## Using the pressure to reach a given lattice parameter a for ScCu2 (I4/mmm)

The task is to find the pressure at which ScCu2 (I4/mmm) has a lattice parameter a of 3.2378 Å, within 0.0050 Å. The calculations are carried out with PET-OMat-S in UPET. The runs are restricted to 0, 2.5, 5 and 10 GPa, and no other settings can be used.

The first run, at 0 GPa, gives 3.2911 Å.

The value so far is too high. Since pressure usually shortens the lattice parameters, the next setting should be 2.5 GPa, which gives 3.2639 Å.

A straight line through the last two runs reaches the target at about 4.9 GPa. The nearest available setting is 5 GPa, which gives 3.2395 Å.

The target of 3.2378 Å is met within the tolerance, and the search ends here.